## Determination of the share of Ru replaced by Fe giving a set lattice parameter a for RuSi (P2_13)

Task: find the share of Ru replaced by Fe at which RuSi (P2_13) has a lattice parameter a of 4.721 Å (tolerance 0.003 Å). Method: PBE, in Quantum ESPRESSO. The admissible settings are 0, 6.25, 12.5 and 25 %, and no others.

First run, at 12.5 %: 4.703 Å. Below the target, with no direction known from a single run. Run 2, at 25 %: 4.673 Å.

A straight line through the last two runs reaches the target at about 5.0 %. The nearest available setting is 6.25 %, which gives 4.719 Å. That meets the target of 4.721 Å within the tolerance, so no further run is needed.

The following table gives every run above, in chronological order.

```json
[
  {"share replaced (%)": 12.5, "a (Å)": 4.703},
  {"share replaced (%)": 25, "a (Å)": 4.673},
  {"share replaced (%)": 6.25, "a (Å)": 4.719}
]
```